The strain along [110] under uniaxial stress is sought at which Rh (fcc) has a volume per atom of 13.854 Å³, with a tolerance of 0.010 Å³. Calculations with r2SCAN in GPAW 26.7.0 decide the question. The set of permitted settings is restricted to -1, 0, +1 and +2 %.

At +1 % the calculation yields 14.002 Å³.

It is known that stretching a crystal usually gives it more volume. With the present value too high, the next run uses -1 % and gives 13.858 Å³. The result lies within the tolerance, so the search ends here.